For Zn2SeS (R3m), the strain along [1-100] under uniaxial stress is sought that brings the minimum direct gap to 2.333 eV, within 0.007 eV, using GLLB-SC calculations in GPAW 26.7.0. The crystal structures were relaxed beforehand with PBE. Calculations are available only at 0, +0.75, +1.5 and +2.25 %.

The first run, at 0 %, gives 2.462 eV. Starting from an end of the range gave a value that was too high. All remaining settings lie on one side, and +0.75 % is next. The result is 2.420 eV. By a linear estimate the target lies at about +2.30 %. The run at +2.25 %, the nearest setting, gives 2.329 eV. At +2.25 %, the value of 2.329 eV meets the target of 2.333 eV. The search took three runs.